Minimum direct gap as a selection criterion for crystals of four elements

Candidates are drawn from 9 crystals of four elements, and for each in turn the minimum direct gap is calculated with G0W0@PBE in VASP 6.6.1. The aim is a value of 0.8 eV, within 0.2 eV. Structural relaxation had been carried out earlier with PBEsol. The mean atomic mass of each candidate is already known and is listed below.

\begin{tabular}{lr}
\hline
candidate & mean atomic mass (u) \\
\hline
K3BaSe2I (P4/mmm) & 77.07 \\
CaLi4Se2I2 (P4/mmm) & 53.29 \\
KAlMo2O8 (P-3m1) & 32.16 \\
ScAl2GaN4 (Pm) & 28.08 \\
Zr2HfTiO8 (I-42m) & 44.73 \\
BaCdFeH6 (F-43m) & 34.63 \\
SrZrAl2O6 (P4/mmm) & 32.88 \\
MgCdHgTe3 (P3m1) & 120.02 \\
AlIn3As2P2 (Cm) & 72.90 \\
\hline
\end{tabular}

For crystals of four elements, earlier calculations indicate that the minimum direct gap is mostly smaller where the mean atomic mass is higher. The selection of candidates follows this trend.

Starting with AlIn3As2P2, one obtains 1.3 eV. The value lies above the target, so K3BaSe2I, whose mean atomic mass of 77.07 u is higher, is calculated next, giving 2.1 eV. The result for K3BaSe2I moved away from the target, against the rule of thumb, so the mean atomic mass evidently does not decide the matter alone. With the result above the target, MgCdHgTe3 follows, having a mean atomic mass of 120.02 u, which is higher. Its result is 0.8 eV. The result falls within the tolerance of the target, so this is the crystal being sought.